### Adjusting biaxial strain in the (0001) plane to reach a target band gap for AlInP2 (P3m1)

We sought the biaxial strain in the (0001) plane at which the band gap of AlInP2 (P3m1) reaches 1.952 eV, within 0.002 eV, using G0W0@PBE calculations in VASP 6.6.1. The crystal structures had previously been relaxed with PBE. Runs are available at -0.5, 0, +0.5 and +1 % and at no other settings.

The first run, at 0 %, gives 1.948 eV. Since the first value is below the target and its dependence on the setting is not yet known, a second run at +1 % was made. The result is 1.869 eV. The last step went in the wrong direction, so the next run was made on the other side, at -0.5 %. It gives 1.960 eV. Although the target of 1.952 eV is bracketed by the results for the adjacent settings -0.5 % and 0 %, both lie outside the tolerance. Of the two, 0 % gives the closer value, 1.948 eV. Linear interpolation suggests that the target would be reached at roughly -0.17 %.